Using PBE in Quantum ESPRESSO 7.5, we searched for the pressure that brings the maximum atomic spin moment of Mn3Al6NiCu2 (P2/m) to 2.03 μB, with a tolerance of 0.01 μB. Our runs are restricted to 0, 1.5, 3, 4.5 and 6 GPa, which means any answer must come from among these points.

A first run at 1.5 GPa yielded 2.13 μB. Since the value was above the target and one run alone gave no indication of direction, we tried 0 GPa next and obtained 2.17 μB.

The direction turned out to be wrong, so the following run went the other way, to 4.5 GPa, where we found 2.06 μB. From a linear estimate based on the last two runs we expected the target at about 5.7 GPa, so we ran at 6 GPa, the closest setting available, and obtained 2.03 μB. That is close enough to the target of 2.03 μB, and no further runs were needed.